# Screening crystals of four elements by density

Aim: among 9 crystals of four elements, find one with a density of 4.5 g/cm³, within 0.2 g/cm³. Candidates are calculated one by one with rMS-RPBEl in VASP. Each candidate's mean atomic mass is known beforehand. The values are as follows.

| candidate | structure | mean atomic mass (u) |
|---|---|---|
| Bi4TeSeO4 | Cmmm | 111 |
| Mg2GeSnSe6 | R3 | 71 |
| Al2Ag2Se3S | C2 | 67 |
| SrCuAgGe2 | I-4m2 | 81 |
| TaRuPb2O6 | P4/mmm | 79 |
| Sc3AgAs2Se2 | P-4m2 | 69 |
| Zr3Al3Cu2Pd | P-62m | 65 |
| Mg2HfGeSe6 | R3 | 77 |
| Mg2TiGeSe6 | R3 | 64 |

In earlier results for crystals of four elements, the density was mostly higher where the mean atomic mass was higher. This rule, limited to crystals of four elements, informs the selection. Zr3Al3Cu2Pd is calculated first and gives 6.4 g/cm³. That is too high, so next comes a crystal with a lower mean atomic mass: Mg2TiGeSe6, at 64 u. It gives 4.6 g/cm³. The crystal matches the target of 4.5 g/cm³, so no further crystals need checking.